**Search among crystals of four elements for a specified effective electron mass**

A crystal with an effective electron mass of 0.20 mₑ, within a tolerance of 0.03 mₑ, is sought among 12 crystals of four elements. Calculations are performed one crystal at a time, with PBEsol in Quantum ESPRESSO 7.5.

The table below lists the minimum direct gap of the candidates, as determined in earlier calculations.

```
candidate          minimum direct gap (eV)
CsSnI2Br (Pmmm)                       1.49
YSc2AlN4 (Pm)                         2.01
YAlGa2N4 (P3m1)                       2.05
BaSrZr2O6 (Pmm2)                      3.48
Ca3Ti2SnO9 (Cmmm)                     2.76
NbVWO8 (Cm)                           1.88
Cs2Ge2Br3Cl3 (Cm)                     0.75
ScAlGa2N4 (P-42m)                     2.88
AlGa2SbP2 (I-4m2)                     0.49
MgZrAl4N6 (Cm)                        3.46
YInSeS (R3m)                          1.71
LaYH6O6 (P-6)                         3.70
```

In earlier results for crystals of four elements, the minimum direct gap and the effective electron mass mostly rise together: a larger minimum direct gap goes with a larger effective electron mass. This trend is used in selecting the next candidate.

Cs2Ge2Br3Cl3 was calculated first and yielded 0.14 mₑ. To bring the value up, the next pick had a larger minimum direct gap. It was CsSnI2Br, whose minimum direct gap was 1.49 eV, and the result was 0.21 mₑ. This crystal reproduces 0.20 mₑ within the tolerance and is therefore the one that was looked for.